The target is a density of states near the Fermi level of 0.61 states/eV per atom, with a tolerance of 0.04 states/eV per atom, and the candidates are 11 films that contain magnesium. Their density of states near the Fermi level is calculated individually with PBEsol in VASP.

For each candidate, the table below gives the mean nearest-neighbour distance obtained in previous calculations.

| candidate | crystal structure | film | mean nearest-neighbour distance (Å) |
|---|---|---|---|
| MgMnS2(001) | – | 10 Å, Mn at the surface | 2.50 |
| Mg2InCd(110) | – | 9 Å, Cd at the surface | 3.13 |
| Mg3Sn(0001) | P6_3/mmc | 7.8 Å | 3.13 |
| YMg(110) | CsCl type | 16.1 Å | 3.22 |
| LiMgPtSn(110) | F-43m | 6.8 Å | 2.70 |
| Mg2Pb(111) | antifluorite | 12.0 Å | 2.91 |
| Mg2ZnNiSn2(11-20) | R3m | 8.7 Å | 2.58 |
| SrMgCuSb2(11-20) | P3m1 | 6.7 Å | 2.73 |
| MgAl4(010) | P-1 | 9.4 Å | 2.75 |
| Sr5Mg(10-10) | R32 | 6.0 Å | 3.56 |
| MgAgSn(001) | – | 10 Å, Sn at the surface | 2.81 |

Within films that contain magnesium, those with a larger mean nearest-neighbour distance have in earlier results mostly shown a higher density of states near the Fermi level. The next candidate is chosen with this in mind.

Sr5Mg(10-10) is calculated first and gives 1.21 states/eV per atom. Too high a result calls for a smaller mean nearest-neighbour distance. The candidate Mg3Sn(0001), at 3.13 Å, gives 0.59 states/eV per atom. The crystal sought has thereby been found, after two runs in total.